At which biaxial strain in the (11-20) plane does the volume per atom of GaN (wurtzite) reach 11.03 Å³, within 0.03 Å³? Calculations with PBEsol in VASP 6.6.1 answer this. Calculations are available only at the following settings: -3.6, -2.4, -1.2 and 0 %.

The first run, at -1.2 %, gives 11.18 Å³. The value so far is too high. Since stretching a crystal usually gives it more volume, the next run moves to -3.6 %, which gives 10.85 Å³. A straight line through the last two runs reaches the target at about -2.3 %. The nearest available setting is -2.4 %, which gives 11.01 Å³. The run at -2.4 % gives 11.01 Å³, which meets the target. That ends the search after three runs.